# Crystals of space group P2/m that contain oxygen: selection by band gap

For 12 crystals of space group P2/m that contain oxygen, the question is which one reaches a band gap of 1.18 eV within 0.10 eV. One candidate after another is calculated with LDA, using GPAW 26.7.0. The geometries come from an earlier relaxation with r2SCAN. The mean atomic mass is already known for every candidate and is listed below.

```
candidate,mean atomic mass (u)
Bi4S3O3,98
HfSi3O8,33
SiGe3O8,31
Si3SnO8,28
AlIn3Cu4O8,47
Ag4OF,78
Si3GeO8,24
Y4S3O3,50
SiSn3O8,43
IrRuMo2O8,51
BaSrZrHfO6,59
Cd4SiSnO8,52
```

Guided by earlier results for crystals of space group P2/m that contain oxygen, in which a higher mean atomic mass mostly came with a smaller band gap, the search picks its candidates accordingly. First in line is Cd4SiSnO8. Its calculated band gap is 0.58 eV. The value is below the target. Moving to a lower mean atomic mass, the search turns to AlIn3Cu4O8 (47 u), which gives 0.59 eV. This is too low, so a crystal with a lower mean atomic mass comes next: HfSi3O8, whose mean atomic mass is 33 u. It gives 1.68 eV. Joining the last two results by a straight line gives a mean atomic mass of roughly 39 u for the target. With a mean atomic mass of 43 u, SiSn3O8 is the closest of those left, and its result is 1.17 eV. That crystal meets the target of 1.18 eV, and the search stops here.